Which of 13 crystals that contain lithium has a formation energy of -0.944 eV/atom, within 0.090 eV/atom? The formation energy is calculated with PBEsol in Quantum ESPRESSO, one candidate at a time. The following table lists the volume per atom of each candidate, taken from earlier calculations.

| candidate | structure | volume per atom (Å³) |
|---|---|---|
| RbLiTa2O6 | P4/mmm | 12.59 |
| LiTeH | Pmc2_1 | 22.23 |
| Li4Zn4PN3 | P-43m | 10.91 |
| Li5TaO5 | C2/m | 9.65 |
| NaLiAlCoO4 | Cm | 8.80 |
| Li2HfNiS4 | P2/m | 16.38 |
| LiAu3 | Cu3Au type | 15.80 |
| LiLaW2S8 | I-4 | 23.06 |
| LiTaO3 | P4/mbm | 11.30 |
| LiIn2AgTe4 | I-4 | 32.68 |
| Li2TaAgO4 | P-6m2 | 12.80 |
| LiAl2Rh | Heusler | 13.37 |
| LiScO2 | I4_1/amd | 9.97 |

In earlier results for crystals that contain lithium, a higher formation energy is mostly found together with a larger volume per atom. This helps in picking the next candidate. For the first candidate, NaLiAlCoO4, the calculated formation energy is -2.064 eV/atom. The result lies below the target. The next candidate therefore has a larger volume per atom: Li2HfNiS4, at 16.38 Å³, which gives -1.176 eV/atom. This is too low, so a crystal with a larger volume per atom is next: LiTeH, whose volume per atom is 22.23 Å³. It gives -0.386 eV/atom. The search stops without a match. Based on the values obtained so far, a suitable crystal would need a volume per atom from 16.38 Å³ to 22.23 Å³, and no remaining candidate has one in that range. Of the crystals computed, Li2HfNiS4 came nearest, with -1.176 eV/atom.